Finding the pressure that gives AuSn (NiAs type) the wanted mean nearest-neighbour distance

Our question is this: which pressure brings the mean nearest-neighbour distance of AuSn (NiAs type) to 2.834 Å, to within 0.004 Å? To find out, we run calculations with MACE-MPA-0 in MACE 0.3.16. For this question, the runs are limited to 0, 1, 2 and 4 GPa. Other settings cannot be computed here.

The calculation at 0 GPa comes first and gives 2.868 Å.

Our result is too high, so we need to move the setting. We know that pressure usually brings the atoms closer together. That points us to 2 GPa, which gives 2.846 Å.

The linear estimate from the last two runs is about 3.1 GPa. The closest setting we can use is 4 GPa, which gives 2.826 Å.

Between 2 GPa and 4 GPa there are no other settings to try, and the target of 2.834 Å falls between their results. Neither result is within the tolerance, though. The best we have is 4 GPa, at 2.826 Å. A straight-line estimate puts the target at about 3.2 GPa.